## Finding a crystal with a target minimum direct gap among crystals with the rock-salt structure

Using PBEsol in FLEUR, we compute the minimum direct gap of 12 crystals with the rock-salt structure one by one until a candidate reaches 2.780 eV within 0.200 eV. We relax all crystal structures with r2SCAN before these calculations.

All candidates come with a known mean atomic mass, given in the following table.

| candidate | mean atomic mass (u) |
|---|---|
| NaH | 12.00 |
| CaO | 28.04 |
| AgBr | 93.89 |
| SrS | 59.84 |
| MgO | 20.15 |
| MgSe | 51.64 |
| SrSe | 83.30 |
| BeO | 12.51 |
| SrO | 51.81 |
| NaI | 74.95 |
| NaF | 20.99 |
| PbTe | 167.40 |

The choice of candidates follows a trend seen in earlier results for crystals with the rock-salt structure. In these, a higher mean atomic mass usually comes with a smaller minimum direct gap.

The first candidate is NaH, whose minimum direct gap comes out at 4.513 eV.

Since the result is too high, the next candidate has a higher mean atomic mass. SrO (51.81 u) gives 3.298 eV.

A straight line through the last two results puts the target at a mean atomic mass of about 68.78 u. Of the remaining candidates, NaI comes closest (74.95 u) and gives 3.540 eV.

The rule of thumb fails for NaI, whose result lies further from the target. The mean atomic mass alone thus does not determine the result, and we continue. To bring the value down, we move to AgBr, which has a higher mean atomic mass (93.89 u). Its result is 2.379 eV.

A linear estimate from the last two results places the target near a mean atomic mass of 87.35 u. The nearest remaining candidate, SrSe with 83.30 u, yields 2.705 eV.

This makes it the crystal sought, and the search stops here.